We asked at which biaxial strain in the (001) plane the effective hole mass of In2S3 (I4_1/amd) reaches 1.099 mₑ, to within 0.006 mₑ, and answered this with LDA calculations in VASP. Runs could be performed only at -1.5, -1, -0.5 and 0 %.

The first run, at −0.5 %, gives 1.179 mₑ. Because the value is too high and one run gives no direction, we made a second run at 0 %. This yields 1.214 mₑ. A straight line through the last two runs reaches the target at about −1.64 %. The nearest available setting is −1.5 %, which gives 1.095 mₑ. This is within the tolerance of the target, and the search ends here.